Which biaxial strain in the (0001) plane gives FeSn (P6/mmm) a maximum atomic spin moment of 2.02 μB? We accept results within 0.01 μB. The calculations use GPAW 26.7.0 with PBE. We can only run the calculation at -1.2, 0, +1.2 and +2.4 %. No other settings are available.

We start at 0 %. The result is 1.95 μB. The value is too low. We do not yet know the direction, so a second run is made at +2.4 %. The result is 2.08 μB. A linear estimate puts the target at about +1.3 %. We choose the nearest setting, +1.2 %. The run gives 2.02 μB. The value matches 2.02 μB within the tolerance, and no further run is needed.